For Ge3As4 (I-43d), we seek the biaxial strain in the (001) plane giving an in-plane stress of -0.050 GPa, with a tolerance of 0.004 GPa, from SevenNet-l3i5+D3(BJ) calculations carried out in SevenNet 0.13.0. Calculations are available only at -1.6, -0.8, +0.8 and +1.6 %.

The calculation at -1.6 %, the starting point, gives -0.063 GPa. It is known that more stretching needs more tensile stress. As the result was too low, the search moved to +0.8 % and obtained 0.080 GPa. With the target bracketed by -1.6 % and +0.8 %, the next calculation is at -0.8 %, yielding -0.052 GPa. With this, the search for -0.050 GPa is complete after three runs. Between the runs, interpolation gives about -0.776 % for a value of exactly -0.050 GPa.

In order of execution, the runs are as follows.

\begin{tabular}{lr}
\hline
strain (\%) & in-plane stress (GPa) \\
\hline
-1.6 & -0.063 \\
0.8 & 0.080 \\
-0.8 & -0.052 \\
\hline
\end{tabular}